**Finding the strain along a shortest lattice vector under uniaxial stress that gives V2O5 (single layer) the wanted band gap**

Question: which strain along a shortest lattice vector under uniaxial stress brings the band gap of V2O5 (single layer) to 2.585 eV, within 0.010 eV? We use r2SCAN calculations in the unnamed plane-wave code to find out. You can run the calculation at -1.5, 0, +1.5 and +3 %, but at no other setting.

We start at 0 %. The result is 2.521 eV. The result is below the target. To find the direction, we run at +1.5 %. This gives 2.452 eV. A straight line through the last two points crosses the target near -1.4 %. The closest setting we can run is -1.5 %. It gives 2.586 eV. This is within the tolerance, so the search ends.